Calculations with PBEsol, performed in Quantum ESPRESSO, are used to determine the share of F replaced by Br at which KF (rock salt) attains a lattice parameter a of 5.5496 Å, to within 0.1000 Å. The set of settings at which calculations were possible is limited to 0, 25, 50, 75 and 100 %.

The search begins at 50 %, where the value obtained is 6.1115 Å. Being too high, the first value calls for a second run, since the appropriate direction cannot be inferred from one result. At 75 %, the value is 6.3468 Å. As the last step led away from the target, the next setting, 25 %, is chosen on the other side. It gives 5.7879 Å. A linear estimate from the last two runs places the target near 4 %. The closest setting that can be used is 0 %, and there the value is 5.2912 Å. The search ends without a suitable setting. Although 5.5496 Å lies between the results for 0 % and 25 %, which are adjacent among the available settings, both fall outside the tolerance. Of these, 25 % comes closest, giving 5.7879 Å, and a straight line between the two results would reach the target near 13 %.